## Search among crystals of four elements for a specified band gap

Target: a band gap of 0.81 eV, within 0.05 eV, among 9 crystals of four elements. Each candidate is calculated in turn with optB88-vdW in CP2K. Structures used here had been relaxed beforehand with PBEsol. Known values of mean atomic mass for all candidates are given in the following table.

| candidate | mean atomic mass (u) |
|---|---|
| Ta2VMoC2 (P3m1) | 88.8 |
| ZrW3Si2Ge2 (Pmm2) | 105.5 |
| YScInN3 (P3m1) | 48.5 |
| La2Ru6Si3Ge (P-6m2) | 86.8 |
| Ga2InBP4 (Pm) | 48.6 |
| Y2CuAuSb4 (P-4m2) | 115.7 |
| SiGeN2O (P2_1) | 28.9 |
| Sr3CaZn2N4 (Amm2) | 49.0 |
| AlGa4As3P2 (R3m) | 59.3 |

As earlier results for crystals of four elements show, a higher mean atomic mass usually means a smaller band gap. Candidates are chosen with this in mind.

First up is YScInN3, at 1.21 eV. The value is above target. A higher mean atomic mass should help, so AlGa4As3P2 (mean atomic mass 59.3 u) was run next and gives 0.81 eV. Target of 0.81 eV met. This crystal is the one the search was after.